Using PBEsol in VASP, we calculate the density of one candidate at a time, looking among 14 crystals of space group Pmc2_1 for one that gives 4.561 g/cm³ within 0.200 g/cm³.

Each candidate's mean atomic mass is known in advance and appears in the table.

| candidate | mean atomic mass (u) |
|---|---|
| Ga2AsP | 61.3 |
| ScHfB2 | 61.3 |
| GaAlP2 | 39.7 |
| VNi2Si | 49.1 |
| TaInSeS | 101.7 |
| ZrHfIn2 | 124.8 |
| CdCuO2 | 52.0 |
| CoPdSi2 | 55.4 |
| Co4SiGe | 56.1 |
| CoNiSiGe | 54.6 |
| GaInAsN | 68.4 |
| HfVO4 | 48.9 |
| PtIrGe2 | 133.1 |
| Pd4SiGe | 87.7 |

For crystals of space group Pmc2_1, earlier results suggest that a higher mean atomic mass usually goes with a higher density. This helps us decide which candidate to try. The first candidate is ScHfB2, and its density comes out as 7.955 g/cm³. The result is above the target. Following the rule of thumb, we move to a lower mean atomic mass and choose GaAlP2 (39.7 u), which gives 3.245 g/cm³. If the mean atomic mass and the result were linked by a straight line, the target would sit at about 45.7 u. We choose HfVO4, whose mean atomic mass of 48.9 u is closest, and get 4.680 g/cm³. This crystal matches the target closely enough, and the search is complete.